A crystal with the wanted Debye temperature among crystals of space group Amm2 that contain oxygen

This search covers 14 crystals of space group Amm2 that contain oxygen. The aim is a Debye temperature of 298.1 K, within 20.0 K, calculated with r2SCAN in the unnamed code, one crystal after another.

Known beforehand for all candidates, the mean atomic mass is:

| candidate | mean atomic mass (u) |
|---|---|
| Mg2ZnCdO4 | 36 |
| Al4SiSnO10 | 26 |
| MgTaVO6 | 39 |
| ScTaPb2O6 | 74 |
| MgZnGe4O10 | 34 |
| MgZnSn4O10 | 45 |
| MgZr4ZnO10 | 38 |
| ScVPb2O6 | 61 |
| WMoO6 | 47 |
| MgTa2O6 | 54 |
| MgZnSi4O10 | 23 |
| Sr2ZrTiO6 | 41 |
| MgZn2CdO4 | 41 |
| ZrTiAl4O10 | 25 |

Among crystals of space group Amm2 that contain oxygen, a higher mean atomic mass mostly goes with a lower Debye temperature, according to earlier results. The search uses this to pick candidates.

First candidate: Sr2ZrTiO6. Its Debye temperature comes out at 525.1 K.

That is too high, so we move to a crystal with a higher mean atomic mass: ScVPb2O6, at 61 u. It gives 310.9 K.

That settles it. This crystal is the one sought, found after two runs.